Finding the share of As replaced by P that gives AlAs (zinc blende) a chosen mean nearest-neighbour distance

The aim here is a mean nearest-neighbour distance of 2.4233 Å for AlAs (zinc blende), to within 0.0030 Å, by adjusting the share of As replaced by P. Each trial is a calculation with LAK in VASP 6.6.1. Only the following settings can be computed: 0, 25, 50, 75 and 100 %.

We begin at 0 %, which gives 2.4819 Å. The first run already used a setting at one end of the available range, and its result came out too high. That leaves only settings on one side to try, so the next run uses 50 %. It gives 2.4160 Å.

Since the runs at 0 % and 50 % bracket the target, we try 25 %, which lies between them, and get 2.4333 Å. No available setting hits the target. The neighbouring settings 25 % and 50 % bracket 2.4233 Å, yet both results miss it by more than the tolerance allows. The nearest is 50 %, which gives 2.4160 Å, and a linear estimate between them places the target at roughly 39 %.